Which of 14 crystals of space group Imm2 that contain sulfur has a band gap of 1.81 eV, within 0.07 eV? The band gap is calculated with PBEsol in GPAW, one candidate at a time. Known values of the mean atomic mass are given for all candidates in the following table.

<table>
<tr><th>candidate</th><th>mean atomic mass (u)</th></tr>
<tr><td>Ga2Sb2Te4SeS</td><td>100.44</td></tr>
<tr><td>MgCd2Sn2S5</td><td>64.68</td></tr>
<tr><td>Cd3Te2S</td><td>104.08</td></tr>
<tr><td>Mg5TeSe2S2</td><td>47.12</td></tr>
<tr><td>Cd3SeS2</td><td>80.05</td></tr>
<tr><td>Al4Cu4Se7S</td><td>59.19</td></tr>
<tr><td>Nb2PbS</td><td>106.27</td></tr>
<tr><td>MgCd2SeS2</td><td>65.37</td></tr>
<tr><td>ZnHg2SeS2</td><td>101.61</td></tr>
<tr><td>Zn3SeS2</td><td>56.54</td></tr>
<tr><td>Zn5TeSe2S2</td><td>67.66</td></tr>
<tr><td>Sn5Te2Se2S</td><td>103.88</td></tr>
<tr><td>AlGaTeS2</td><td>57.69</td></tr>
<tr><td>Hg2SnTeS2</td><td>118.60</td></tr>
</table>

Earlier results for crystals of space group Imm2 that contain sulfur show that a higher mean atomic mass mostly goes with a smaller band gap. This is used to guide the choice of candidates. For Zn5TeSe2S2, the first candidate, a band gap of 0.85 eV is calculated. Too low a value calls for a lower mean atomic mass, and Mg5TeSe2S2, with 47.12 u, is calculated next, yielding 1.78 eV. The crystal looked for is thus identified, its result matching the target of 1.81 eV.